Task: find the biaxial strain in its plane at which the minimum direct gap of La2GeBr2 (single layer) reaches 0.75 eV, within 0.01 eV. We answer this with r2SCAN calculations in VASP. Pick the setting from this list: 0, +0.8, +1.6 and +2.4 %. Other values cannot be run.

First we calculate at +0.8 %. This gives 0.81 eV. Too high. With only one run, the direction is unknown. So we try +2.4 % next and get 0.92 eV. A straight line through the last two points crosses the target near −0.07 %. The closest setting we can run is 0 %. It gives 0.75 eV. This lies within the tolerance. The search took three runs.